The aim is to find which of 8 crystals that contain antimony has a volume per atom of 25.13 Å³, within 0.70 Å³. The volume per atom is calculated with r2SCAN in the unnamed plane-wave code, one candidate at a time. For all candidates, the mean atomic mass is available in advance, as shown below.

```json
[
  {"candidate": "Al3GaSb2AsP", "structure": "Pm", "mean atomic mass (u)": 62.5},
  {"candidate": "Ba2GaSbO6", "structure": "P4/mmm", "mean atomic mass (u)": 56.2},
  {"candidate": "AlIn5SbAs3N2", "structure": "P1", "mean atomic mass (u)": 81.3},
  {"candidate": "IrSb3", "structure": "Im-3", "mean atomic mass (u)": 139.4},
  {"candidate": "ScPb2SbO6", "structure": "Fm-3m", "mean atomic mass (u)": 67.7},
  {"candidate": "B5SbAsP3", "structure": "R3m", "mean atomic mass (u)": 34.4},
  {"candidate": "AlSb2AsP2", "structure": "P3m1", "mean atomic mass (u)": 67.9},
  {"candidate": "Ga4In8Sb10PN", "structure": "P3m1", "mean atomic mass (u)": 102.5}
]
```

In earlier results for crystals that contain antimony, those with a higher mean atomic mass mostly had a larger volume per atom. The search relies on this trend when choosing candidates.

1. The first calculation is made for AlSb2AsP2 and yields 30.30 Å³.
2. The result lies above the target, so the search turns to Ba2GaSbO6, whose mean atomic mass of 56.2 u is lower. Its calculated value is 13.28 Å³.
3. A straight line through the last two results places the target at a mean atomic mass of about 64.3 u. Of the remaining candidates, Al3GaSb2AsP comes nearest, with 62.5 u, and it gives 25.22 Å³.

That result is within the tolerance, so this is the crystal that was sought.